For Ca4HfN4 (P-1), I look for the biaxial strain in the (100) plane at which the volume per atom comes to 17.26 Å³, within 0.04 Å³, using r2SCAN in VASP. The available runs cover -2, -1, 0, +1 and +2 %, with nothing in between.

Starting at 0 %, I get a value of 16.85 Å³. The value so far is too low. Since stretching a crystal usually gives it more volume, I move to +1 %, which gives 17.05 Å³.

From the last two runs, a linear estimate gives about +2.1 %. The nearest available setting is +2 %, and there I get 17.25 Å³. This meets the target 17.26 Å³ within the tolerance, so no further runs are needed.

You can find every run from above in this table, kept in the order in which I made them.

| strain (%) | volume per atom (Å³) |
|---|---|
| 0 | 16.85 |
| 1 | 17.05 |
| 2 | 17.25 |